## Finding the biaxial strain in the (0001) plane that gives RbScO2 (P6_3/mmc) a chosen mean nearest-neighbour distance

At which biaxial strain in the (0001) plane does the mean nearest-neighbour distance of RbScO2 (P6_3/mmc) reach 2.296 Å, within 0.003 Å? Calculations with PET-MAD-S 1.6 in UPET answer this. The choice is limited to -4.5, -3, -1.5 and 0 %, since runs are possible only there.

The search starts at -1.5 %, which gives 2.314 Å. The value so far is too high. Since stretching a crystal usually moves its atoms apart, the next setting is -3 %, which gives 2.297 Å. That lies close enough to the target of 2.296 Å, and the search stops here.